Finding the share of Mg replaced by Ca that sets the mean nearest-neighbour distance of MgCl2 (CdI2 type)

For MgCl2 (CdI2 type), the share of Mg replaced by Ca is changed until the mean nearest-neighbour distance is 2.5548 Å, within 0.0080 Å. All runs are done with PBE+D3(BJ) in the unnamed plane-wave code. Only the values 0, 25, 50, 75 and 100 % can be sampled in the calculations.

The starting point is 0 %. It gives 2.5041 Å.
Run one used the outermost setting, and the value came out too low. The remaining settings are all on one side. The search moved to 25 %. This run gave 2.5326 Å.
A linear estimate from the last two runs puts the target near 44 %. The closest setting is 50 %. It gives 2.5524 Å.
This value is close enough to the target. The search is complete after three runs.